We determine the share of Zr replaced by Hf at which the lattice parameter a of ZrNbN2 (P-6m2) reaches 3.0446 Å within 0.0010 Å, using PBEsol calculations in VASP. We considered exclusively the values 0, 25, 50, 75 and 100 %.

The first run, at 50 %, gives 3.0342 Å. The value falls short of the target. Since a single run gives no direction, we try 25 % next, obtaining 3.0392 Å.

The last step went the right way but not far enough, so 0 % is next. It gives 3.0442 Å. Since this matches the target of 3.0446 Å within the tolerance, no further runs are needed.

For reference, each run is given below in chronological order.

| share replaced (%) | a (Å) |
|---|---|
| 50 | 3.0342 |
| 25 | 3.0392 |
| 0 | 3.0442 |